**The minimum direct gap of RbKCa2F6 (Fm-3m) as a function of strain along [001] under uniaxial stress, with a search for a target value**

Here I determine, with AM05 calculations in VASP, the strain along [001] under uniaxial stress at which RbKCa2F6 (Fm-3m) has a minimum direct gap of 6.424 eV within 0.006 eV. The geometries used here had been relaxed with r2SCAN in advance. Runs were possible only at 0, +1, +2 and +3 %, so the answer is limited to these settings.

Starting at 0 %, I get 6.501 eV. At the extreme setting used first, the computed value is too high. The remaining settings lie on a single side, and +1 % is taken next. It gives 6.465 eV.

A linear estimate from the last two runs puts the target near +2.1 %, so I run at +2 %, the closest available setting. It gives 6.428 eV. With this, the search is done. The result is within the tolerance, and it took three runs.